The aim is a formation energy of -3.004 eV/atom, within 0.090 eV/atom, among 9 crystals that contain niobium. Each candidate gets its own LDA calculation in VASP 6.6.1.

Known mean nearest-neighbour distances of the candidates, taken from earlier calculations:

```
candidate	structure	mean nearest-neighbour distance (Å)
ZrNbGe2O6	P4/mmm	2.14
Hf2TaNbCN3	P4mm	2.19
Ta2NbGe3	P-3m1	2.58
TaNb	Cmmm	2.81
Nb2WMo3	P3m1	2.73
Nb3W	Fm-3m	2.78
TaNbH2O6	R-3	1.55
Ti2NbWO8	Pm	1.94
TaNb2CN2	P-3m1	2.18
```

For crystals that contain niobium, past results show a larger mean nearest-neighbour distance usually together with a higher formation energy. Candidates are picked accordingly.

First candidate: ZrNbGe2O6, with a formation energy of -2.227 eV/atom. Too high. Next is Ti2NbWO8, which has a smaller mean nearest-neighbour distance (1.94 Å), giving -3.031 eV/atom. Ti2NbWO8 meets the target with -3.031 eV/atom, after two runs.